### Search over biaxial strain in the (001) plane for a target mean nearest-neighbour distance of TiO2 (Pbca)

Goal: a mean nearest-neighbour distance of 1.875 Å (tolerance 0.001 Å) for TiO2 (Pbca), by adjusting the biaxial strain in the (001) plane. Method: PBEsol in Quantum ESPRESSO. In this setup, runs are possible only at -0.5, 0, +0.5 and +1 %.

I started at -0.5 % and obtained 1.872 Å. So far the result is too low. It is known that stretching a crystal usually moves its atoms apart. On that basis I continued with +0.5 %, which gave 1.879 Å.

From a straight line through the last two runs I expected the target near -0.07 %. The run at 0 %, the nearest setting, gave 1.875 Å. The result lies within the tolerance of the target, so no further runs are needed.